Looking through crystals of four elements for a given Debye temperature

We have 12 crystals of four elements and want one whose Debye temperature is 137.72 K, plus or minus 10.00 K. One candidate at a time, we calculate it with PET-OMat-S+D3(BJ) in UPET.

We can start from what earlier calculations tell us, namely the mean nearest-neighbour distance of each candidate:

<table>
<tr><th>candidate</th><th>structure</th><th>mean nearest-neighbour distance (Å)</th></tr>
<tr><td>CsRbMgSe2</td><td>P-4m2</td><td>3.01</td></tr>
<tr><td>NaIn2AgSe4</td><td>Pc</td><td>2.63</td></tr>
<tr><td>Cd6Te4SeS</td><td>P3</td><td>2.68</td></tr>
<tr><td>K3LiCr2O8</td><td>P-3m1</td><td>1.92</td></tr>
<tr><td>AlGa4In2P7</td><td>Imm2</td><td>2.40</td></tr>
<tr><td>RbKIBr</td><td>P4/mmm</td><td>3.47</td></tr>
<tr><td>LaScB2S6</td><td>R-3</td><td>1.99</td></tr>
<tr><td>Ga2CdSiAs4</td><td>I-42m</td><td>2.42</td></tr>
<tr><td>Cd4Te2SeS</td><td>P-42m</td><td>2.65</td></tr>
<tr><td>RbKLa2Se4</td><td>C2/m</td><td>3.10</td></tr>
<tr><td>Y2ScInN4</td><td>Cmme</td><td>2.33</td></tr>
<tr><td>MgSn2I3Br3</td><td>P-31m</td><td>2.86</td></tr>
</table>

Among crystals of four elements, a larger mean nearest-neighbour distance has mostly gone with a lower Debye temperature in earlier results, so we can use the mean nearest-neighbour distance as a guide.

For the first run we take Ga2CdSiAs4 and get 296.97 K.

The result is above the target, so we pick a crystal with a larger mean nearest-neighbour distance, namely CsRbMgSe2 at 3.01 Å, and get 162.59 K.

A linear estimate from the last two results points to a mean nearest-neighbour distance of roughly 3.12 Å. So we take RbKLa2Se4, whose mean nearest-neighbour distance is 3.10 Å, and get 216.68 K.

The rule of thumb doesn't hold for RbKLa2Se4: the result got further from the target, so other things matter besides the mean nearest-neighbour distance. We're over the target, so the next candidate should have a larger mean nearest-neighbour distance. RbKIBr has 3.47 Å, and it comes out at 133.89 K.

Since the result is within the tolerance of the target value, this is the crystal we wanted.